K3Ta2NbO9 (P4/mmm) and its band gap: a scan of shear strain between [100] and [001]

To find the shear strain between [100] and [001] giving K3Ta2NbO9 (P4/mmm) a band gap of 4.07 eV (tolerance 0.01 eV), a series of PBE0@PBE calculations was carried out in GPAW. All structures used here had previously been relaxed with PBEsol. Results can only be obtained for 0, +2.25, +4.5 and +6.75 %.

At 0 %, the first calculation gives 4.15 eV. With the first result too high at an end of the range, only one side of the settings was left to try. Setting +4.5 % came next and yielded 4.12 eV.

Still short of the target, though in the right direction. Going further, to +6.75 %, gives 4.07 eV. This lies within the tolerance, so the search ends here.